Goal: an elastic constant C12 of 54.88 GPa for ZnSe (wurtzite), within 0.60 GPa, by tuning the pressure. Calculations: PET-OMAD-S in UPET 0.3.1. Runs are possible at 0, 1, 2, 3 and 4 GPa and at no other setting.

Run 1 at 0 GPa: 49.12 GPa. My starting point was already at the end of the range, and the result there was too low. That leaves only one direction to go, so the next run was 2 GPa, which gave 56.95 GPa.

I picked 1 GPa, between 0 GPa and 2 GPa, because the target lies between their results. It gives 53.74 GPa. I have to stop without a match. The target of 54.88 GPa falls between the results for 1 GPa and 2 GPa, and no setting lies between those two. Neither result is close enough. 1 GPa comes nearest, at 53.74 GPa. Interpolating linearly, the target would be reached at about 1.4 GPa.

I list every run so far below, in the order in which it was made.

```
pressure (GPa)	C12 (GPa)
0	49.12
2	56.95
1	53.74
```